To find which of 12 crystals that contain platinum had a phonon-limited resistivity at 300 K of 11.6 μΩ cm (tolerance 0.9 μΩ cm), I calculated the phonon-limited resistivity at 300 K candidate by candidate using the unnamed plane-wave code with r2SCAN. I started from the Drude plasma energy values that earlier calculations had produced for the candidates:

| candidate | Drude plasma energy (eV) |
|---|---|
| PtRu2 (CdI2 type) | 8.2 |
| CuPt2 (I4/mmm) | 6.8 |
| Ni2Pt2SiGe (P4mm) | 3.6 |
| AgPt3 (Cu3Au type) | 6.5 |
| Cu3AgPt2 (P3m1) | 7.1 |
| Al3NiCuPt (P4mm) | 6.3 |
| Al2NiPt (Heusler) | 7.4 |
| AgPt (WC type) | 7.2 |
| Cu2Pt (cubic Laves) | 6.5 |
| PtGe2 (Pnnm) | 4.3 |
| LaGa3Pt (I4mm) | 4.7 |
| PtSn2 (fluorite) | 5.9 |

In earlier results for crystals that contain platinum, the phonon-limited resistivity at 300 K was mostly lower when the Drude plasma energy was higher, which I used to pick the next candidate.

The search began with Cu2Pt, for which I got 4.9 μΩ cm.

That was too low, so I took a crystal with a lower Drude plasma energy next: PtSn2, with a Drude plasma energy of 5.9 eV. It gave 11.5 μΩ cm.

With this crystal inside the tolerance, the search was complete after two runs.